## Search for a given elastic constant C13 among crystals of space group P3m1 that contain sulfur

Among 12 crystals of space group P3m1 that contain sulfur, one with an elastic constant C13 of 20.89 GPa, within 0.50 GPa, was sought. Candidates were calculated one after another with SevenNet-0+D3(BJ), using SevenNet. Below, each candidate is listed with its mean nearest-neighbour distance, taken from earlier calculations.

```
candidate    mean nearest-neighbour distance (Å)
GaTlSeS                                   2.5286
HfSn3SeS7                                 2.5821
Ga8Se5S3                                  2.4200
Ga6In2Se5S3                               2.4691
Ga2In2Se3S                                2.5362
Al4TeSeS2                                 2.4282
Cd4TeSeS2                                 2.5904
Ga8Se7S                                   2.4466
Ga3InS4                                   2.3917
Ga4Te2SeS                                 2.4799
GaIn3Se3S                                 2.5826
ZrSeS                                     2.6072
```

The choice of candidates followed earlier results for crystals of space group P3m1 that contain sulfur, in which a larger mean nearest-neighbour distance mostly came with a higher elastic constant C13. The first candidate was Al4TeSeS2, whose elastic constant C13 came out as 12.50 GPa. Too low. The search moved to a larger mean nearest-neighbour distance and chose Ga4Te2SeS, at 2.4799 Å, which gave 12.69 GPa. A candidate with a larger mean nearest-neighbour distance was needed because the result was too low. GaTlSeS, with 2.5286 Å, gave 20.74 GPa. The crystal therefore met the requirement, and the search stopped here.